For Ni3Cu3Sn2 (R3m), find the pressure at which the density comes to 9.674 g/cm³ within 0.020 g/cm³. Each run is a calculation with PBEsol in Quantum ESPRESSO. Runs can be done only at 0, 1.5, 3, 4.5 and 6 GPa.

A first calculation at 0 GPa yields 9.580 g/cm³. Next step: 1.5 GPa, chosen because the value is too low and pressure raises the density. This run gives 9.672 g/cm³. Here the result meets the target of 9.674 g/cm³ within the tolerance, and the search is finished.